# Finding the biaxial strain in the (11-20) plane that gives AlGaAsP (R3m) a target strain normal to the plane

At which biaxial strain in the (11-20) plane does the strain normal to the plane of AlGaAsP (R3m) come to −0.588 %, within 0.060 %? This was determined from PBEsol calculations in VASP 6.6.1. Only a fixed set of settings can be used for the runs, namely -1, -0.5, +0.5 and +1 %.

The first run, at −1 %, gives 0.627 %. The value so far is too high. Since a crystal that is stretched in a plane usually gets thinner across it, the next run uses +0.5 %, which gives −0.298 %. A straight line through the last two runs reaches the target at about +0.97 %. The nearest available setting is +1 %, which gives −0.573 %. The run at +1 % gives −0.573 %, which is within the tolerance. The search is therefore complete after three runs.